# Choice of a crystal among carbon-doped crystals by maximum gap near the Fermi level

A maximum gap near the Fermi level of 1.2 eV, within 0.1 eV, is the target for a search among 11 carbon-doped crystals. The calculations use LDA in GPAW 26.7.0, one candidate after another. From earlier calculations, the candidates have the following values of change in volume per atom:

| candidate | crystal structure | defect | change in volume (%) |
|---|---|---|---|
| Al3As2P | Imm2 | C-doped, cell of 30 atoms | -3.63 |
| Si9Ge3N16 | P1 | C-doped, cell of 28 atoms | 1.50 |
| GaAlAs2 | P-4m2 | C-doped, cell of 32 atoms | -3.92 |
| Si5GeN8 | Pm | C-doped, cell of 42 atoms | 0.95 |
| AlBAs2 | R3m | C-doped, cell of 28 atoms | -4.96 |
| MgGeN2 | Pna2_1 | C-doped, cell of 32 atoms | 1.04 |
| Ge5SnN8 | R-3m | C-doped, cell of 28 atoms | 0.88 |
| Ge3N4 | P31c | C-doped, cell of 28 atoms | 0.71 |
| Al4AsP3 | Amm2 | C-doped, −1.2% biaxial strain in the (001) plane, cell of 32 atoms | -2.80 |
| GaN | zinc blende | C-doped, cell of 32 atoms | 0.66 |
| Si3N4 | I-43d | C-doped, cell of 28 atoms | 1.16 |

For carbon-doped crystals, earlier results link a larger change in volume per atom to a larger maximum gap near the Fermi level in most cases. The choice of the next candidate follows this trend.

1. The first candidate is C-doped GaAlAs2, with a maximum gap near the Fermi level of 1.0 eV.
2. The value is too low. With a larger change in volume per atom of -3.63 %, C-doped Al3As2P is next and gives 1.2 eV.

This is the crystal that was looked for, and the search stops here.